At which pressure does the lattice parameter a of SrRuO3 (cubic perovskite) reach 3.9305 Å, within 0.0050 Å? We answer this with PET-OMat-S calculations in UPET 0.3.1. The setting can take the values 0, 3, 6 and 12 GPa, and runs at intermediate settings are not possible.

A first run at 0 GPa yields 3.9696 Å. Setting 3 GPa is tried next and gives 3.9441 Å. The choice follows from the last result being too high, since pressure usually shortens the lattice parameters.

Drawing a straight line through the last two points gives about 4.6 GPa. The nearest setting we can use, 6 GPa, yields 3.9211 Å. Neither 3 GPa nor 6 GPa meets the tolerance, although the target of 3.9305 Å lies between their results and the two settings are neighbours. The closest result is 3.9211 Å, from 6 GPa. Drawing a straight line between both results gives about 4.8 GPa for the target.